Calculations with VASP at the PBEsol level were used to find the pressure for which the Debye temperature of Al2O3 (R-3c) lies within 1.0 K of 1023.7 K. Only a fixed set of settings could be run, namely 0, 1.5, 3, 4.5 and 6 GPa.

The first run, at 0 GPa, gave 1008.3 K. At the extreme setting used first, the result came out too low. This left settings on one side only, and the following run, at 3 GPa, gave 1023.9 K. This is within the tolerance, so the search ended there after two runs. Between the runs, the value of 1023.7 K would be met exactly at roughly 2.96 GPa.